### Finding a wanted effective electron mass among crystals that contain mercury

The task is to find, among 9 crystals that contain mercury, one with an effective electron mass of 0.47 mₑ, to within 0.02 mₑ. Each candidate needs its own optB88-vdW calculation in SIESTA.

Earlier calculations give the band gap for every candidate. We collect these values in the following table.

```
candidate     structure  band gap (eV)
Zn2Cd3HgS6         P3m1           0.75
Zn2HgSe2S         I-4m2           0.46
CdAg2HgAs2S6         P1           1.12
Mg3HgGe2Se8          C2           0.85
HgPbS2             P3m1           0.84
Li2HgSnSe3S          Cm           0.84
AgHgAsS3             Cc           1.02
TiHgCO             P3m1           0.93
MgHg3Ge2Se8          C2           0.41
```

Earlier results for crystals that contain mercury show that a larger band gap mostly goes with a larger effective electron mass. We use this to choose the next candidate.

First you compute HgPbS2 and get 0.24 mₑ. Since the value falls short of the target, CdAg2HgAs2S6 comes next, with a larger band gap of 1.12 eV. It gives 0.47 mₑ. That matches the target of 0.47 mₑ, and the search ends after two runs.